## Screening crystals that contain oxygen for a chosen value of the minimum direct gap

Using RPBE in SIESTA 5.4.2, we calculate the minimum direct gap of 13 crystals that contain oxygen one at a time until one comes to 1.23 eV, within 0.20 eV.

Earlier calculations give the following values of formation energy for the candidates.

| candidate | structure | formation energy (eV/atom) |
|---|---|---|
| TiO2 | P4_2/mnm | -2.9376 |
| SiO2 | I-42d | -2.6008 |
| VAlCd4O8 | P2/m | -1.5396 |
| KScO2 | R-3m | -2.7108 |
| RbLaSn2O6 | P4/mmm | -1.9995 |
| LiScZrHfO6 | I-4 | -2.9562 |
| ZnCdO2 | P3m1 | -1.2564 |
| Ta3SbO10 | Pmm2 | -2.2158 |
| Si2GeSnO8 | Pmmm | -1.6215 |
| ScAlO3 | R3c | -3.1046 |
| MgO | rock salt | -2.6934 |
| Ta2O5 | Cmmm | -2.7279 |
| HfSi2SnO8 | Immm | -2.2618 |

We choose with a rule drawn from earlier results for crystals that contain oxygen: a higher formation energy mostly means a smaller minimum direct gap.

For the first candidate, MgO, the calculation gives 4.12 eV. Too high. The next candidate, Si2GeSnO8, has a higher formation energy (-1.6215 eV/atom) and gives 1.20 eV. This is the crystal we were looking for, and the search ends here.